This page follows a search among 11 crystals of space group P-3m1 for an electronic permittivity of 2.969, within 0.200. Each candidate gets its own PBEsol calculation in Quantum ESPRESSO.

Earlier calculations give the band gap for every candidate, as the following table shows.

```
candidate  band gap (eV)
Al2GaF9             6.15
Rb3BrCl2            4.43
ZnCd2F6             2.78
Ba2HN               1.45
Y2O3                4.15
La2O3               3.79
Sc2O3               3.45
Li6NCl3             2.07
KTlBr2              3.06
Ca3P2               0.87
KAgBr2              2.12
```

Earlier results for crystals of space group P-3m1 suggest a rule of thumb. If the band gap is larger, the electronic permittivity is mostly lower, and this steers the search.

The first candidate is KAgBr2, and its electronic permittivity comes out as 3.877. Since the value is too high, we try ZnCd2F6, which has a larger band gap (2.78 eV). It gives 2.900. So this crystal is the one we look for, found after two runs.